Screening arsenic-doped crystals for a chosen maximum gap near the Fermi level

Which of 9 arsenic-doped crystals has a maximum gap near the Fermi level of 1.987 eV, within 0.050 eV? To answer this, we calculate the maximum gap near the Fermi level of one candidate after another with HSE06 in the unnamed plane-wave code. Earlier work has established the change in volume per atom of all candidates. The values are as follows.

| candidate | crystal structure | defect | change in volume (%) |
|---|---|---|---|
| MgSiO3 | Pnma | As-doped, cell of 40 atoms | 6.4 |
| Ba3ZnN2O | P4/mmm | As-doped, cell of 28 atoms | 5.1 |
| Al6Ge5 | R-3c | As-doped, cell of 66 atoms | 0.0 |
| Ga4SnSb2Te | I-42m | As-doped, cell of 32 atoms | -1.9 |
| Mg2GaCuSe4 | I-42m | As-doped, cell of 40 atoms | 0.2 |
| TiFe4Si3 | P4/mmm | As-doped, cell of 32 atoms | 1.0 |
| In2GeTe | I-42d | As-doped, cell of 32 atoms | 0.9 |
| TaNO | P2_1/c | As-doped, cell of 48 atoms | 3.2 |
| ZnCd6Se3S4 | R3m | As-doped, cell of 42 atoms | 0.6 |

The choice is guided by a tendency seen in earlier results for arsenic-doped crystals: a larger change in volume per atom mostly goes with a larger maximum gap near the Fermi level.

Starting with As-doped Ga4SnSb2Te, we obtain 0.644 eV. Too low a value calls for a larger change in volume per atom. The next candidate is As-doped TaNO, at 3.2 %, and it yields 1.986 eV. The value is within the tolerance of the target, and this crystal is the one sought.